# Selection by formation energy among crystals that contain beryllium

r2SCAN+rVV10 calculations in the unnamed code, one candidate at a time, seek a formation energy of -1.019 eV/atom (within 0.090 eV/atom) among 12 crystals that contain beryllium.

The volume per atom of each candidate is known from earlier calculations:

```
candidate	structure	volume per atom (Å³)
Be4S3O	P-43m	12.17
Be4CdSe2S3	R3m	17.33
BeSO4	F-43m	14.69
BePbS2	I4/mcm	19.05
Be3CoO4	I-42m	7.90
ZnBe3O4	I-42m	7.88
BeCdSn2P4	I-4	22.31
MgBe3C8	Immm	10.33
Be3CdO4	I-42m	8.67
Be3HgO4	I-42m	8.91
ZnBe3Se3S	R3m	17.62
ZnBe3Te3S	R3m	21.56
```

Among crystals that contain beryllium, those with a larger volume per atom have mostly had a higher formation energy in earlier results, and the choice of candidates follows this.

1. For ZnBe3Te3S, the first candidate, the formation energy is -0.583 eV/atom.
2. Too high. Next is BePbS2, whose volume per atom is smaller at 19.05 Å³, giving -0.768 eV/atom.
3. A linear estimate from the last two results places the target near a volume per atom of 15.64 Å³. The closest remaining candidate is BeSO4, at 14.69 Å³, giving -1.936 eV/atom.
4. The last two results, joined by a straight line, reach the target at a volume per atom of about 18.11 Å³. Of the remaining crystals, ZnBe3Se3S with 17.62 Å³ is closest. It gives -0.959 eV/atom.

With the result inside the tolerance of the target, this crystal is the one sought. The search took four runs.